Target: a density of states near the Fermi level of 0.535 states/eV per atom for V2SeS3 (P-6m2), within 0.008 states/eV per atom. To get there, the biaxial strain in the (0001) plane is changed and each run is calculated in GPAW with PBE+D3(BJ). We can set up runs at -1.5, 0, +1.5 and +3 % and at no other setting.

At 0 % the result is 0.513 states/eV per atom. Too low so far, and one run does not show which way to go. A second run at +1.5 % gives 0.482 states/eV per atom. A straight line through the last two runs reaches the target at about −1.1 %. The nearest available setting is −1.5 %, which gives 0.552 states/eV per atom. Neither −1.5 % nor 0 % comes within the tolerance, though 0.535 states/eV per atom lies between their results and no setting lies between them. Nearest: −1.5 %, with 0.552 states/eV per atom. Drawing a straight line between the results gives about −0.8 %.